Matching a chosen formation energy among crystals that contain arsenic: a worked exercise

The task is to find, among 10 crystals that contain arsenic, a crystal with a formation energy of -0.22 eV/atom, within 0.02 eV/atom. The formation energy is computed for one candidate after another, using MACE-MPA-0+D3(BJ) in MACE 0.3.16. Before starting, we collect the mean nearest-neighbour distance of each candidate. These results come from earlier calculations and appear in the table below.

| candidate | mean nearest-neighbour distance (Å) |
|---|---|
| CuAsBr4 (C2/m) | 2.6340 |
| Ga2In8As8PN (C2) | 2.4841 |
| In6SbAs5 (P3m1) | 2.6634 |
| Al3InSb3As (R3m) | 2.5749 |
| TaAsO4 (Pnna) | 1.8706 |
| Al4AsP3 (Amm2) | 2.3667 |
| Al5Sb2As3 (R3m) | 2.4851 |
| As2Se2O (P4/nmm) | 2.3582 |
| CuAsPCl (P3m1) | 2.4407 |
| Ga3Sb2As (Cmc2_1) | 2.5268 |

Among crystals that contain arsenic, a larger mean nearest-neighbour distance mostly goes with a higher formation energy. This is known from earlier results. It helps us choose the next candidate. The search begins with TaAsO4, which gives -2.31 eV/atom. The result falls short of the target. The next candidate should have a larger mean nearest-neighbour distance. We take Al3InSb3As, whose mean nearest-neighbour distance is 2.5749 Å, and obtain -0.12 eV/atom. We draw a straight line through the last two results. It reaches the target near a mean nearest-neighbour distance of 2.5427 Å. The closest candidate left is Ga3Sb2As (2.5268 Å), which gives -0.16 eV/atom. A linear estimate from the last two results suggests a mean nearest-neighbour distance of about 2.4547 Å. Among those left, CuAsPCl is nearest, at 2.4407 Å. Its result is -0.21 eV/atom. The result agrees with the target -0.22 eV/atom within the tolerance. The search ends with this crystal after four runs.